Among 11 crystals that contain magnesium, the search is for one with a maximum zone-centre phonon frequency without LO shift of 245.9 cm⁻¹ within 10.0 cm⁻¹, using MACE-MPA-0 calculations in MACE, one candidate at a time. Earlier calculations give the volume per atom of each candidate, as listed below.

| candidate | structure | volume per atom (Å³) |
|---|---|---|
| MgSiAs2 | Pna2_1 | 24.266 |
| MgZn2Cd2S5 | C2/m | 18.615 |
| Mg2Zn3CdO6 | Cm | 12.996 |
| Mg3Sb2P4 | P-43m | 25.534 |
| MgIn2SbP | P6_3mc | 26.858 |
| MgTe | rock salt | 26.831 |
| Mg3Ni3As4 | P-43m | 18.822 |
| Mg3B2S6 | Pnnm | 18.370 |
| MgCdCoO3 | P3m1 | 13.731 |
| Mg6CdTe5Se2 | R3m | 32.547 |
| Mg3InB | Pm-3m | 19.418 |

In earlier results for crystals that contain magnesium, the maximum zone-centre phonon frequency without LO shift is mostly lower where the volume per atom is larger. This is used to choose the next candidate. Starting with Mg3InB, the calculation gives 503.6 cm⁻¹. Since the result is above the target, the next candidate has a larger volume per atom. The choice is MgIn2SbP (26.858 Å³), which gives 206.0 cm⁻¹. According to a straight line through the last two points, a volume per atom of about 25.861 Å³ should meet the target. The closest remaining choice, Mg3Sb2P4 at 25.534 Å³, gives 252.7 cm⁻¹. That value lies close enough to 245.9 cm⁻¹, and this crystal ends the search after three runs.